I look for an electron affinity of 3.364 eV, within 0.100 eV, among 11 films with (010) faces. Each candidate is calculated separately with HSE06@PBE in GPAW. The structures were relaxed beforehand with r2SCAN.

I start from the band gaps calculated earlier for each candidate.

| candidate | crystal structure | film | band gap (eV) |
|---|---|---|---|
| Ga4InP5(010) | Cm | 3.9 Å | 2.6 |
| AlGa4As5(010) | Cm | 6.0 Å | 0.9 |
| KCSN(010) | Pbcm | 9.9 Å | 5.3 |
| BaSe2(010) | C2/c | 7.2 Å | 1.6 |
| AlGa2As2P(010) | Imm2 | 7.9 Å | 1.8 |
| AlGa3As2P2(010) | Cm | 7.9 Å | 1.8 |
| Al2GaAs3(010) | Imm2 | 12.2 Å | 1.7 |
| MgCd2C3N6(010) | C2/m | 15.5 Å | 3.4 |
| Ta2O5(010) | Pmmn | 6.5 Å | 3.8 |
| Ag4TeSe(010) | Pc | 8.7 Å | 1.1 |
| NaHO(010) | P2_1/m | 5.1 Å | 4.1 |

For films with (010) faces, I know from earlier results that the electron affinity is mostly smaller when the band gap is larger. I pick candidates accordingly.

I begin with Ag4TeSe(010) and get an electron affinity of 4.230 eV. The result is above the target, so the next pick has a larger band gap. That is Ga4InP5(010), with 2.6 eV, and it gives 3.430 eV. This crystal meets the target. Done after two runs.